Exercise: which of 11 crystals of three elements has an estimated Vickers hardness of 3.33 GPa, within 0.20 GPa? The estimated Vickers hardness is calculated one candidate at a time with CHGNet 0.3.0 in the chgnet package. Earlier calculations give the following values of bulk modulus for the candidates.

| candidate | structure | bulk modulus (GPa) |
|---|---|---|
| SiGe3C4 | P-43m | 296.90 |
| GaInN2 | P3m1 | 126.64 |
| GaInAs2 | P3m1 | 42.73 |
| Si3GeC4 | P-43m | 171.77 |
| GaAlAs2 | P-4m2 | 51.95 |
| InAlSb2 | P3m1 | 30.34 |
| GaAlSb2 | P-4m2 | 42.45 |
| Ga4As3N | P-43m | 41.46 |
| AlIn3P4 | P-43m | 42.33 |
| GaInN2 | Pmn2_1 | 135.23 |
| Al3InP4 | P-43m | 68.02 |

In earlier results for crystals of three elements, crystals with a higher bulk modulus mostly have a higher estimated Vickers hardness. This rule, which applies to crystals of three elements, directs the search. We begin with GaInN2 (P3m1) and obtain 6.14 GPa. The value exceeds the target, so the choice moves to a lower bulk modulus. AlIn3P4 (42.33 GPa) gives 1.16 GPa. A linear estimate based on the last two runs points to a bulk modulus of about 79.07 GPa. Al3InP4, at 68.02 GPa, is the nearest remaining choice and gives 2.08 GPa. Result: no crystal found. The target was 3.33 GPa, and by the guiding rule the bulk modulus of a suitable crystal should lie between 68.02 GPa and 126.64 GPa. None of the candidates not yet tried has bulk modulus in this interval. The nearest value obtained was 2.08 GPa, for Al3InP4.